Which of 10 crystals of space group Pm has a formation energy of -1.56 eV/atom, to within 0.05 eV/atom? To answer this, the formation energy is calculated for individual candidates in turn, using PBE in the unnamed plane-wave code. The mean atomic mass of each candidate is already known and is listed below.

```json
[
  {"candidate": "Hf5GeN8", "mean atomic mass (u)": 76.9},
  {"candidate": "Mg3CdGe4O8", "mean atomic mass (u)": 37.7},
  {"candidate": "ZrTiV2Co4Si4", "mean atomic mass (u)": 49.1},
  {"candidate": "ZrAsPS6", "mean atomic mass (u)": 43.3},
  {"candidate": "Fe3NiSb3As5", "mean atomic mass (u)": 80.5},
  {"candidate": "Pt2Ru2Si3Ge", "mean atomic mass (u)": 93.6},
  {"candidate": "CdNi3Ge4O8", "mean atomic mass (u)": 44.2},
  {"candidate": "MgZn3O4", "mean atomic mass (u)": 35.6},
  {"candidate": "Mg3Zn4CdO8", "mean atomic mass (u)": 35.9},
  {"candidate": "ZrHfCN", "mean atomic mass (u)": 73.9}
]
```

Earlier results for crystals of space group Pm show that those with a higher mean atomic mass mostly have a higher formation energy. This guides the choice of the next candidate. A first calculation, for ZrAsPS6, gives -0.57 eV/atom. Since the result exceeds the target, the next candidate should have a lower mean atomic mass. This is MgZn3O4 (35.6 u), which gives -1.72 eV/atom. The linear estimate based on the last two results corresponds to a mean atomic mass of approximately 36.7 u. The next candidate is therefore Mg3Zn4CdO8, with 35.9 u, which gives -1.81 eV/atom. The result for Mg3Zn4CdO8 moved away from the target, contrary to the rule of thumb. This indicates that the mean atomic mass is not the sole factor. The search continues. Since the result falls short of the target, the next candidate should have a higher mean atomic mass. This is Mg3CdGe4O8 (37.7 u), which gives -1.59 eV/atom. This is the crystal in question, and no further candidates are examined.